## The share of Pd replaced by Au at which Pd (fcc) reaches a given transverse speed of sound

For Pd (fcc), the transverse speed of sound should be 1.56 km/s, within 0.04 km/s. Which share of Pd replaced by Au gives this? EAM calculations in LAMMPS are used to find out. We can run the calculation at 0, 25, 50, 75 and 100 % only.

First run: 75 %. Result: 1.38 km/s. Too low, and one run gives no direction. A second run follows at 50 %. It gives 1.54 km/s. This is within the tolerance. The search ends.